## Adjusting the biaxial strain in the (010) plane to reach a required volume per atom of W3MoSe8 (Pmm2)

A volume per atom of 21.593 Å³, within 0.070 Å³, is targeted for W3MoSe8 (Pmm2) by varying the biaxial strain in the (010) plane. All runs were made in VASP with rev-vdW-DF2. Only a fixed set of settings can be used for the runs, namely -1.5, 0, +1.5 and +3 %.

Starting at -1.5 %, the result is 20.114 Å³. The value so far is too low. Since stretching a crystal usually gives it more volume, the next run uses 0 %, which gives 20.588 Å³. The linear estimate based on the last two points is about +3.2 %. Since +3 % is the nearest setting that can be used, it was run next and yields 21.548 Å³. That lies within the tolerance, and no further runs were needed.